Which of the crystals that contain oxygen came closest to the wanted Young's modulus

In this example we had 11 crystals that contain oxygen and wanted to find one with a Young's modulus of 30.38 GPa, within 6.00 GPa. We calculated the Young's modulus with r2SCAN+rVV10 in VASP, one candidate at a time. Before starting, we collected the formation energy of every candidate from earlier calculations, as shown in the following table.

| candidate | structure | formation energy (eV/atom) |
|---|---|---|
| MgPbO2 | P4mm | −1.94 |
| SnO | Pmn2_1 | −1.36 |
| SnPb3O6 | R3 | −1.42 |
| CO2 | Cmce | −1.35 |
| CO2 | P4_2/mnm | −1.35 |
| NiH2O2 | P-3m1 | −1.15 |
| WMoO4 | P-6m2 | −2.09 |
| WO3 | P4/nmm | −2.27 |
| CO2 | rutile | −1.35 |
| NiH2O2 | P3m1 | −0.89 |
| PbAs2O6 | P-31m | −1.50 |

Our choice was guided by earlier results for crystals that contain oxygen. In those, a higher formation energy had mostly come with a lower Young's modulus.

Our first calculation was for SnPb3O6, which gave 67.77 GPa. This was too high, so next we chose a crystal with a higher formation energy: NiH2O2 (P-3m1), whose formation energy is −1.15 eV/atom. It gave 118.76 GPa. The calculation for NiH2O2 (P-3m1) moved away from the target. This went against the rule of thumb, so the formation energy did not tell the whole story. The search continued. We were above the target. Following the rule of thumb, we tried NiH2O2 (P3m1), whose formation energy of −0.89 eV/atom is higher. The result was 30.10 GPa. This crystal met the target of 30.38 GPa within the tolerance, so we stopped.